Target: a volume per atom of 22.6 Å³ for Cd2SiSnP4 (I-4), within 0.1 Å³. Setting: biaxial strain in the (110) plane. Method: r2SCAN in the unnamed plane-wave code. Calculations are available only at -2.4, -1.2, 0, +1.2 and +2.4 %.

At 0 %, the result is 23.3 Å³.

The current result is too high. It is known that stretching a crystal usually gives it more volume. The search therefore moves to −2.4 %, which gives 22.6 Å³.

This is within the tolerance of the target, so the search stops.